**Screening crystals that contain aluminium by longitudinal speed of sound**

We search 9 crystals that contain aluminium for a longitudinal speed of sound of 4.56 km/s, within 0.10 km/s, using r2SCAN+D4 calculations in the unnamed plane-wave code, one candidate after another. The following table gives the mean atomic mass, which is known in advance for all candidates:

| candidate | structure | mean atomic mass (u) |
|---|---|---|
| AlGaS3 | R3c | 38.58 |
| Zn2AlGa2InO8 | C2/m | 38.57 |
| GaAlAs2 | R3m | 61.64 |
| GaAlP2 | Pmn2_1 | 39.66 |
| Al2GaInS6 | R3 | 43.09 |
| Al2GaInO6 | R3 | 33.45 |
| AlIn3BiAs3 | Amm2 | 100.65 |
| AlAs | zinc blende | 50.95 |
| Al4AsP3 | Amm2 | 34.47 |

Earlier results for crystals that contain aluminium show that those with a higher mean atomic mass mostly have a lower longitudinal speed of sound, and this guides the choice. First, Al2GaInS6 is calculated, giving 6.42 km/s. With the value above the target, GaAlAs2 is chosen for its higher mean atomic mass of 61.64 u. It yields 5.52 km/s. The result is too high, so the search moves to a higher mean atomic mass. For AlIn3BiAs3, with 100.65 u, the value is 3.91 km/s. No untried candidate has a mean atomic mass between 61.64 u and 100.65 u, which is where the results so far and the search rule place the wanted crystal. With that, the search is over after three runs. The nearest value came from AlIn3BiAs3: 3.91 km/s.